The question was at which biaxial strain in the (001) plane MnFe3Ni12 (P4/mmm) would have a density of 8.415 g/cm³, to within 0.010 g/cm³. Calculations with MEAM in LAMMPS 22 Jul 2025 were used to answer it. The only settings at which runs could be carried out were -1.6, -0.8, 0, +0.8 and +1.6 %.

I started at +0.8 %, which gave 8.488 g/cm³.

At this point the value was too high. From physics, stretching a crystal usually lowers its density. Following this, +1.6 % was run next and gave 8.422 g/cm³. This met the target: at +1.6 %, the value was 8.422 g/cm³, after two runs in total.